### Finding the strain along [0001] under uniaxial stress that gives Si4Ge5Sn (R3m) a chosen uniaxial stress

For Si4Ge5Sn (R3m), the uniaxial stress should reach 1.2 GPa, within 0.2 GPa. The strain along [0001] under uniaxial stress needed is found with PET-OMAD-S in UPET. Calculations are available only at -1.6, -0.8, +0.8 and +1.6 %.

Starting at +1.6 %, the value is 2.1 GPa. -0.8 % comes next and gives -0.8 GPa. It was chosen because the value so far is too high and more stretching needs more tensile stress.

By a straight line through the last two points the target lies at about +0.86 %. The run at +0.8 %, nearest to it, gives 1.1 GPa. The result is within the tolerance, and no further run is needed.

All runs described above are collected here in order.

| strain (%) | uniaxial stress (GPa) |
|---|---|
| 1.6 | 2.1 |
| -0.8 | -0.8 |
| 0.8 | 1.1 |